**Biaxial strain in its plane as a control parameter for the minimum direct gap of ZnO (single layer)**

For ZnO (single layer), the biaxial strain in its plane is sought at which the minimum direct gap comes to 3.232 eV, with a tolerance of 0.030 eV. Each run is a PBEsol calculation in GPAW 26.7.0. Calculations are available only at 0, +0.75, +1.5 and +3 %.

At 0 %, the starting point, the value is 3.490 eV. A value that is too high at the extreme setting of the range leaves only one direction open. The search continued with +0.75 % and obtained 3.358 eV. A linear estimate from the last two runs places the target near +1.47 %. The closest setting that can be used is +1.5 %, and it yields 3.226 eV. The value falls within the tolerance, which ends the search after three runs.